Goal: find the pressure at which HfTi2MoN4 (P3m1) has a mean nearest-neighbour distance of 2.130 Å within 0.001 Å, using PET-MAD-S 1.6 calculations in UPET. Sampling is restricted to 0, 1.5, 3, 4.5 and 6 GPa, with nothing in between.

The search begins at 0 GPa, with a result of 2.137 Å.

Next is 3 GPa, chosen because pressure usually brings the atoms closer together and the value so far is too high. It gives 2.130 Å.

This falls within the tolerance, so the search for 2.130 Å ends with two runs.